**Finding the biaxial strain in the (001) plane that gives RuWO4 (Cmmm) the wanted density**

The question for RuWO4 (Cmmm) is at which biaxial strain in the (001) plane its density reaches 8.797 g/cm³, within 0.020 g/cm³. I am answering it with PBE calculations in SIESTA. I have set up calculations at -2.4, -1.2, 0, +1.2 and +2.4 % only. Settings between these values are not possible.

I started at +2.4 %, which gives 8.465 g/cm³. The value so far was too low. Since stretching a crystal usually lowers its density, I moved to +1.2 %, on the side this points to, and obtained 8.578 g/cm³. On a linear estimate through the last two runs, the target lies at about −1.1 %. I used −1.2 %, the nearest available, and obtained 8.746 g/cm³. Fitting a line to the last two runs puts the target at about −1.9 %, so I went to −2.4 % as the nearest setting. It gives 8.787 g/cm³. With that, the target of 8.797 g/cm³ is met within the tolerance, after four runs in total.